The task is to find, among 10 crystals that contain lead, one whose mean nearest-neighbour distance is 2.2282 Å to within 0.0400 Å. Each candidate is calculated separately with PBE in SIESTA.

Each candidate's mean atomic mass is already available, as the table shows.

```
candidate,mean atomic mass (u)
ScNbPb2O6 (P4/mmm),64.8
PbSnS2 (P4/mmm),97.5
SrPbF4 (P4/mmm),61.8
CaCdPb (P-62m),119.9
TiSnPb2O6 (Pmm2),67.7
SrHf2PbO6 (P4/mmm),74.8
Cs2CdPbCl6 (P4/mmm),79.8
SrSn2PbO6 (P4/mmm),62.8
Cd7Pb (P4/mmm),124.3
PbZrO3 (Amm2),69.3
```

In crystals that contain lead, as earlier results show, the mean nearest-neighbour distance is mostly larger where the mean atomic mass is higher. This points to which candidate to take.

The first candidate is PbZrO3, with a mean nearest-neighbour distance of 2.1350 Å. This is too low, so the next candidate should have a higher mean atomic mass: SrHf2PbO6, with 74.8 u. It gives 2.2428 Å. The search is therefore complete after two runs, and this crystal is the answer.